# Dependence of the minimum direct gap of Cd2TeSe (R3m) on thickness of a film with (11-20) faces

At what thickness of a film with (11-20) faces does the minimum direct gap of Cd2TeSe (R3m) reach 2.669 eV within 0.040 eV? Runs with HSE06@PBE in GPAW settle this. Structural relaxation preceded these calculations and used PBEsol. Calculations are available only at 4.5, 6.7, 8.9 and 11.1 Å, so the answer must be chosen from these settings.

Starting at 11.1 Å gives 1.884 eV. The value from the first run, made at a limiting setting, falls below the target. The search therefore continues on the only side left, where 6.7 Å gives 2.165 eV. As the previous step helped but did not suffice, the setting is moved on to 4.5 Å. The result is 2.667 eV. This meets the target of 2.669 eV within the tolerance, and no further runs are needed.